The runs below seek the biaxial strain in the (001) plane at which Ta3Nb4VN8 (Cm) has a mean nearest-neighbour distance of 2.1947 Å, within 0.0010 Å. All of them were carried out with r2SCAN in the unnamed code. Because runs are possible only at -2.4, -1.2, 0, +1.2 and +2.4 %, any setting outside this list lies beyond what the data set can address.

A first calculation at 0 % returns 2.1865 Å. The value so far was too low, and since stretching a crystal usually moves its atoms apart, the search moved to +2.4 %, which gave 2.1972 Å.

Since the target falls between the values obtained at 0 % and +2.4 %, a run is made at +1.2 %, which lies between those settings. It gives 2.1944 Å. That result lies close enough to the target of 2.1947 Å, and no further runs were needed.